Search for a target density among crystals that contain oxygen

Among 13 crystals that contain oxygen, one with a density of 8.297 g/cm³ within 0.100 g/cm³ is sought. Each candidate is calculated separately using PBEsol in VASP 6.6.1.

The mean atomic mass of each candidate is already known and is listed below.

```
candidate                  mean atomic mass (u)
Nb2O5 (P2/m)                                 38
BaSr2Zr3O9 (P4/mmm)                          49
HfAl2Cu2SnO8 (Imm2)                          43
ScTaNbAlO8 (P2)                              39
ZrGe2SnO8 (Pmm2)                             40
SrCoPO2 (P4/mmm)                             42
TiSn3O8 (Cmmm)                               44
Rb3VO8 (I-42m)                               36
BaFe2SnO6 (R32)                              46
KH2Br2ClO (Pc)                               36
GdGaO3 (cubic perovskite)                    55
ZrSnO4 (I4_1/amd)                            46
Co2NiCuO4 (P2/m)                             38
```

For crystals that contain oxygen, earlier results indicate that the density is mostly higher when the mean atomic mass is higher. This rule guided the next choice.

The search begins with TiSn3O8, which gives 6.262 g/cm³. The value is under the target. Next is BaSr2Zr3O9, whose mean atomic mass is higher, at 49 u. The result is 5.656 g/cm³. For BaSr2Zr3O9, the result moved away from the target despite the rule of thumb. This indicates that mean atomic mass alone is not decisive. Since the value is too low, the next candidate should have a higher mean atomic mass. GdGaO3 (55 u) is chosen and gives 8.272 g/cm³. Since the result agrees with 8.297 g/cm³, this crystal is the one that was looked for.